The search is among 11 crystals that contain aluminium. The target is a minimum direct gap of 1.463 eV, within 0.200 eV. Calculations are made singly, with PBE+D3 in Quantum ESPRESSO. For the structures, an earlier relaxation with PBE was used. The mean atomic mass is already known for each candidate. It is listed below.

```
candidate	structure	mean atomic mass (u)
AlGaInP3	Imm2	51
InAlSb2	R3m	96
Al2CS	R3m	25
AlB2P3	P3m1	24
Al2O3	R-3	20
Al6GaAs7	R3m	54
Al2O3	Pna2_1	20
RbAlO2	Fd-3m	36
AlGaInAs3	Imm2	73
AlGaIn2AsP3	Pmm2	62
GaAlN2	P-4m2	31
```

Earlier results for crystals that contain aluminium show that those with a higher mean atomic mass mostly have a smaller minimum direct gap. This is used to guide the choice.

The first candidate is Al2O3 (Pna2_1). Its minimum direct gap comes out as 4.864 eV. The result is too high. A higher mean atomic mass is therefore sought. AlGaIn2AsP3 is chosen (62 u), and it gives 0.812 eV. The last two results are joined by a straight line. It meets the target near a mean atomic mass of 55 u. So Al6GaAs7 is taken, at 54 u, and gives 1.192 eV. A straight line through the last two results puts the target at a mean atomic mass of about 48 u. Of the crystals left, AlGaInP3 comes nearest, with 51 u. It gives 1.349 eV. This is the crystal that was looked for, and the search ends.